Out of 10 crystals of space group R-3c we seek one whose density is 2.6 g/cm³ to within 0.2 g/cm³, computing the density for one candidate at a time with PBE in CP2K.

As a guide, the mean atomic mass of each candidate, already known, is listed in the following table.

```
candidate  mean atomic mass (u)
FeBO3                        23
ScBS3                        30
Hf3O                        138
Ga2O3                        37
Al2O3                        20
Ga2S3                        47
TiBiO3                       61
In2O3                        56
Fe2S3                        42
Al5Cu                        33
```

Earlier results for crystals of space group R-3c show that those with a higher mean atomic mass mostly have a higher density. This guides the choice of the next candidate.

Ga2S3 is calculated first, and its density is 4.2 g/cm³. The value is too high. We move to a lower mean atomic mass and take ScBS3 (30 u), which gives 2.6 g/cm³. This value satisfies the tolerance, and the search among the crystals stops with this one.